A target elastic constant C12 among crystals that contain magnesium

Using SIESTA and WC, the elastic constant C12 of 11 crystals that contain magnesium is calculated one candidate at a time until a value of 63 GPa within 2 GPa is found. The table below lists the formation energy of each candidate, taken from earlier calculations.

```
candidate          structure  formation energy (eV/atom)
Mg3BN3                P4/mmm                      -1.041
LuMg2               P6_3/mmc                       0.042
MgHgPb2As4               I-4                       0.005
MgS3                 P-42_1m                      -0.581
Mg3ZnO4                 R-3m                      -2.634
Mg3SeO2                P-3m1                      -2.024
MgHgSe2                 P3m1                      -0.765
MgHgSn2As4               I-4                      -0.153
MgZn2Se3               I-4m2                      -0.818
MgAuF3      cubic perovskite                      -2.187
Mg3SO2                 P-3m1                      -2.202
```

A trend is known from earlier results for crystals that contain magnesium: a higher formation energy mostly goes with a lower elastic constant C12. It is applied here to guide the choice.

The first candidate is MgHgPb2As4, with a calculated elastic constant C12 of 40 GPa.

With the result too low, Mg3BN3 is calculated next, as its formation energy of -1.041 eV/atom is lower. The value obtained is 26 GPa.

For Mg3BN3, the result departs from the target, against the expected tendency. This shows that more than the formation energy is involved. The search proceeds. A lower formation energy is sought because the last value is too low. The candidate Mg3ZnO4 (-2.634 eV/atom) is taken and gives 80 GPa.

The last two results, joined by a straight line, point to a formation energy of about -2.132 eV/atom. The candidate MgAuF3, with -2.187 eV/atom, lies closest and gives 62 GPa.

This is the crystal that was looked for. The search is concluded after four runs.